Share of Te replaced by Se required for a target formation energy in Ge2BiSbTe5 (Cm)

This section determines the share of Te replaced by Se for which Ge2BiSbTe5 (Cm) has a formation energy of −0.20 eV/atom, with a tolerance of 0.01 eV/atom. The calculations were done with GPAW 26.7.0 at the PBE level. Settings other than 0, 20, 60, 80 and 100 % cannot be run.

The search starts at 100 %, with a result of −0.25 eV/atom.

Starting from an end setting gave a result that is too low. The search therefore proceeds in the one direction left open, to 60 %, where the result is −0.18 eV/atom.

The linear estimate is 71 %. The next run is therefore at 80 %, and it gives −0.21 eV/atom.

The result is within the tolerance, so no further runs are needed. Total: three runs.